This section searches 10 crystals that contain carbon for one whose effective hole mass equals 0.9 mₑ, allowing a deviation of 0.1 mₑ. Each candidate is calculated separately in the unnamed plane-wave code with HISS. Prior to these calculations, the crystal structures were relaxed with HSE06+D3. Earlier calculations provide the band gap for every candidate. These values are collected below.

| candidate | structure | band gap (eV) |
|---|---|---|
| H4SeC7 | Pbca | 3.625 |
| CS2 | Pbcn | 4.429 |
| SeCO | R3m | 5.727 |
| H3C4S2NO | P-1 | 2.286 |
| H27SeC17 | P-1 | 3.733 |
| TeH27C17 | P-1 | 2.962 |
| CO2 | Cmce | 9.327 |
| H4SeCN2 | Pmc2_1 | 4.462 |
| H4CSN2 | P2_1/c | 6.088 |
| H4CN2O | P-42_1m | 7.485 |

Earlier results for crystals that contain carbon show that those with a larger band gap mostly also have a larger effective hole mass. This tendency guides the choice of candidates here.

For H4CN2O, the first crystal considered, the effective hole mass comes out as 4.6 mₑ.

This value is too high, so a crystal with a smaller band gap is considered next: H3C4S2NO, whose band gap is 2.286 eV. It gives 0.9 mₑ.

The result matches the target of 0.9 mₑ within the tolerance, so this crystal is identified as the one sought.